Using MACE-MPA-0 in MACE 0.3.16, the maximum zone-centre phonon frequency without LO shift is calculated for candidates from 11 crystals that contain palladium in turn until one lies within 5.00 cm⁻¹ of 302.17 cm⁻¹. Earlier calculations provide the mean nearest-neighbour distance of all candidates. They are collected in the table below.

```json
[
  {"candidate": "FeCoPd2", "structure": "Cm", "mean nearest-neighbour distance (Å)": 2.5512},
  {"candidate": "FePdAs2Se2", "structure": "P2_1", "mean nearest-neighbour distance (Å)": 2.3979},
  {"candidate": "Fe2CoPd", "structure": "P3m1", "mean nearest-neighbour distance (Å)": 2.5492},
  {"candidate": "NiPdSi4", "structure": "P4/mmm", "mean nearest-neighbour distance (Å)": 2.3918},
  {"candidate": "Mg2InPd", "structure": "F-43m", "mean nearest-neighbour distance (Å)": 2.8890},
  {"candidate": "Ni6PdPtSi8", "structure": "Pm", "mean nearest-neighbour distance (Å)": 2.3106},
  {"candidate": "Pd5Pt3Si4", "structure": "P3m1", "mean nearest-neighbour distance (Å)": 2.4522},
  {"candidate": "YZnAlPd", "structure": "F-43m", "mean nearest-neighbour distance (Å)": 2.8818},
  {"candidate": "Ni5Pd3", "structure": "I4/mmm", "mean nearest-neighbour distance (Å)": 2.6064},
  {"candidate": "Ag3Pd3Sb2", "structure": "I-4m2", "mean nearest-neighbour distance (Å)": 2.8705},
  {"candidate": "Pd2Pt2SiGe3", "structure": "Pm", "mean nearest-neighbour distance (Å)": 2.4879}
]
```

The candidates are crystals that contain palladium. For such crystals that contain palladium, earlier results link a larger mean nearest-neighbour distance with a lower maximum zone-centre phonon frequency without LO shift in most cases. The choice relies on this link.

1. For the first candidate, FePdAs2Se2, the maximum zone-centre phonon frequency without LO shift comes out as 231.39 cm⁻¹.
2. Since the value is below the target, a crystal with a smaller mean nearest-neighbour distance is chosen next. This is Ni6PdPtSi8 (2.3106 Å), which gives 388.10 cm⁻¹.
3. On a linear estimate, the target corresponds to a mean nearest-neighbour distance of about 2.3585 Å. Among the candidates not yet tried, NiPdSi4 is closest with 2.3918 Å. Its result is 304.19 cm⁻¹.

This crystal is the one that was looked for, and the search ends here.